**Identifying a crystal with the target electron affinity among films that contain gallium**

We search 12 films that contain gallium for an electron affinity of 3.80 eV, within 0.04 eV, with one HSE06 calculation in VASP per candidate. All crystal structures were relaxed beforehand with PBEsol. Values of band gap for all candidates, taken from earlier calculations, are as follows.

```
candidate       crystal structure    film  band gap (eV)
GaInSb2(11-20)               P3m1   4.4 Å           1.89
Ga4InAs5(100)                 I-4  18.2 Å           1.43
GaAs(11-20)              wurtzite   8.0 Å           2.06
GaIn2As3(100)               I-4m2   6.3 Å           0.81
GaAgSe2(110)                I-42d   6.3 Å           2.15
Al2GaAs3(100)               I-4m2   6.0 Å           0.85
AlGa2Sb3(100)                Imm2   4.3 Å           1.84
GaTlAsP(11-20)                R3m   6.2 Å           0.95
GaCuSe2(110)                I-42d   5.9 Å           1.44
GaCuTeS(11-20)                R3m   7.9 Å           1.61
LiGaO2(100)                Pna2_1   5.4 Å           5.05
Al2GaSb3(010)                Imm2  13.0 Å           1.21
```

Among films that contain gallium, a larger band gap has mostly gone with a smaller electron affinity in earlier results. The choice is guided by this.

Al2GaSb3(010) comes first and gives 3.91 eV. The value exceeds the target, so Ga4InAs5(100), with a larger band gap of 1.43 eV, comes next and gives 3.89 eV. Too high. The next candidate has a larger band gap: GaCuTeS(11-20), at 1.61 eV, gives 3.86 eV. Being too high, the result calls for a larger band gap. AlGa2Sb3(100), with 1.84 eV, gives 3.51 eV. The search ended with no match. The guiding rule and the results so far place the band gap of the wanted crystal between 1.61 eV and 1.84 eV. No untried candidate lies in this interval. Closest result: GaCuTeS(11-20), with 3.86 eV.